The aim is to find a crystal among 13 crystals that contain aluminium whose maximum zone-centre phonon frequency without LO shift is 321 cm⁻¹, accurate to 20 cm⁻¹. Candidates are run one at a time with PBEsol in the unnamed plane-wave code. From previous calculations, the volume per atom of each candidate is as follows.

| candidate | volume per atom (Å³) |
|---|---|
| Al6SbAs5 (P3m1) | 23.83 |
| TiAl3 (Cu3Au type) | 15.39 |
| LiAlGe (P4/nmm) | 17.96 |
| Al5Cu (P2/m) | 15.24 |
| AlGa7Sb8 (P-4m2) | 28.61 |
| Ti2AlIr (P4/mmm) | 15.15 |
| Hf3AlC2 (P6_3/mmc) | 14.98 |
| AlInP2 (Pmc2_1) | 22.73 |
| Al3Fe4 (I4/mmm) | 12.15 |
| Zr2HfAlN4 (I-4m2) | 11.05 |
| Hf2Al3Rh (R-3m) | 16.44 |
| YAlSi2O7 (C2) | 10.93 |
| TiAlWC (P-6m2) | 13.19 |

The choice is guided by earlier results for crystals that contain aluminium, in which candidates with a larger volume per atom mostly have a lower maximum zone-centre phonon frequency without LO shift.

1. The first candidate is Zr2HfAlN4, and its maximum zone-centre phonon frequency without LO shift comes out as 641 cm⁻¹.
2. This is above the target, so we move to a crystal with a larger volume per atom, namely LiAlGe (17.96 Å³), which gives 349 cm⁻¹.
3. The result is too high. Choosing a larger volume per atom, we take Al6SbAs5, whose volume per atom is 23.83 Å³, and get 381 cm⁻¹.
4. With Al6SbAs5, the result moves further from the target rather than closer, so the volume per atom alone cannot guide the search. We keep going. Since the value is too high, a crystal with a larger volume per atom comes next. That is AlGa7Sb8, at 28.61 Å³, and it yields 330 cm⁻¹.

That matches the target of 321 cm⁻¹, and the search stops after four runs.